On the strain along a shortest lattice vector under uniaxial stress required for a given density of states near the Fermi level of ReWSeS3 (single layer)

At what strain along a shortest lattice vector under uniaxial stress does the density of states near the Fermi level of ReWSeS3 (single layer) reach 0.478 states/eV per atom, to within 0.005 states/eV per atom? This question is addressed here by calculations with r2SCAN in GPAW 26.7.0. The set of settings at which calculations were possible is limited to -2, -1, 0, +1 and +2 %.

The search begins at −2 %, where the value obtained is 0.443 states/eV per atom. A value that is too low at an extreme setting leaves only one direction open. Accordingly, −1 % was examined next, and it gave 0.464 states/eV per atom. On a linear estimate from the last two points, the target should be reached at roughly −0.3 %. At 0 %, the nearest setting available, the calculation gives 0.490 states/eV per atom. No available setting meets the target. The target of 0.478 states/eV per atom lies between the results for the neighbouring settings −1 % and 0 %, yet neither result falls within the tolerance. The closer of the two is 0 %, with 0.490 states/eV per atom. Linear interpolation between them reaches the target at approximately −0.5 %.

A summary of all runs, in the sequence in which they were made, is provided below.

```
strain (%)  DOS within 0.2 eV of the Fermi level (states/eV per atom)
−2                                                              0.443
−1                                                              0.464
0                                                               0.490
```